One at a time, candidates from 12 crystals of space group Cm are calculated with PBE in Quantum ESPRESSO until one shows a formation energy of -0.223 eV/atom, within 0.050 eV/atom.

Earlier calculations give the volume per atom of each candidate, as listed below.

```
candidate     volume per atom (Å³)
TiTa2CN2                    11.427
Mg2TiSiO6                   10.116
In2GeSnO7                   14.264
Sn4Se5S3                    26.757
YScAlGaN4                   12.043
Ni3Sn2Bi2                   19.945
KAgN2O4                     19.069
Pd3Rh3Bi5Sb                 22.197
NiH4BrClO2                  13.741
ZrHfTiNi3Sn3                18.762
Nb3W3C5                     11.742
Sc2AlGaN4                   10.398
```

The choice of candidates rests on earlier results for crystals of space group Cm: in these, a larger volume per atom usually comes with a higher formation energy.

The search starts with In2GeSnO7, which gives -1.548 eV/atom.

Since the value is too low, Pd3Rh3Bi5Sb is chosen next for its larger volume per atom of 22.197 Å³. It yields -0.234 eV/atom.

The value matches -0.223 eV/atom within the tolerance, so this is the crystal sought.